### Selecting from crystals of two elements by band gap

This brief records a search among 9 crystals of two elements for a band gap of 3.06 eV (tolerance 0.10 eV). Each candidate is calculated in turn with VASP 6.6.1 at the LAK level. Prior to these calculations, all structures were relaxed using PBEsol. The mean atomic mass of each candidate is already known and is listed below.

| candidate | mean atomic mass (u) |
|---|---|
| WSi2 (P6_222) | 80 |
| TiO2 (Pbcn) | 27 |
| SiO2 (P6_222) | 20 |
| OsO2 (rutile) | 74 |
| Si5Sn3 (P-43m) | 62 |
| YP2 (P6/mmm) | 50 |
| Zn2Au (I4/mmm) | 109 |
| TaMo3 (P4/mmm) | 117 |
| FeF2 (P4_2/mnm) | 31 |

Previous calculations on crystals of two elements show that a smaller band gap is mostly found together with a higher mean atomic mass. The next candidate is chosen with this in mind. The first candidate is FeF2, with a band gap of 0.00 eV. The value lies below the target. Moving to a lower mean atomic mass, the next choice is SiO2 (mean atomic mass: 20 u), with the result 5.95 eV. A linear estimate places the target at a mean atomic mass of about 25 u. The closest remaining choice, TiO2 with 27 u, returns 3.24 eV. For the target of 3.06 eV, the mean atomic mass should lie between 27 u and 31 u, according to the results obtained and the rule applied throughout the search. No untried candidate falls within that window, and the search therefore ends here without a result. The closest value, 3.24 eV, was found for TiO2.